Goal: find which of 10 crystals of space group Cm that contain sulfur has an effective electron mass of 0.357 mₑ, within 0.010 mₑ. Candidates are calculated one at a time with PBE in the unnamed code. The table lists the band gap of each candidate as obtained in earlier calculations.

| candidate | band gap (eV) |
|---|---|
| AlGa2InS6 | 1.001 |
| Cd6Te3Se2S | 0.418 |
| Sn4Se5S3 | 0.412 |
| Cd3TeSeS | 0.462 |
| Mg2ZnCdS4 | 2.240 |
| AlGaIn2S6 | 1.146 |
| Mg7HgSe2S6 | 1.858 |
| MgZn5S6 | 2.203 |
| Na4SiGeS4O2 | 2.540 |
| Zn3HgTe2SeS | 0.337 |

For crystals of space group Cm that contain sulfur, earlier results link a larger band gap mostly to a larger effective electron mass. The next candidate is chosen accordingly.

We start with MgZn5S6. Its effective electron mass comes out as 0.185 mₑ. The value falls short, so we choose a larger band gap. Na4SiGeS4O2, with 2.540 eV, gives 0.435 mₑ. A linear estimate from the last two results places the target near a band gap of 2.435 eV. The closest remaining candidate is Mg2ZnCdS4, at 2.240 eV, which gives 0.215 mₑ. The search has ended without a match. The results so far and the search rule put the wanted band gap between 2.240 eV and 2.540 eV, but no untried candidate falls in that range. The closest result came from Na4SiGeS4O2, with 0.435 mₑ.